## Finding the biaxial strain in the (001) plane at which MnIn2O4 (spinel) reaches a target mean nearest-neighbour distance

For MnIn2O4 (spinel), we look for the biaxial strain in the (001) plane that brings the mean nearest-neighbour distance to 2.1316 Å, allowing a deviation of 0.0009 Å, and we do so by running PBE calculations in the unnamed code. Here the choice is limited: a run can be performed at -1.5, -0.75, 0, +0.75 and +1.5 %, and at no other setting.

At 0 %, the first calculation gives a value of 2.1284 Å. We know that stretching a crystal usually moves its atoms apart. With the current value too low, this points us toward +1.5 %, and the run there gives 2.1343 Å.

By a linear estimate from the last two runs, the target should lie at about +0.81 %. The run at +0.75 %, the nearest setting available, gives 2.1312 Å. The result therefore lies close enough to the target of 2.1316 Å, and we stop after three runs.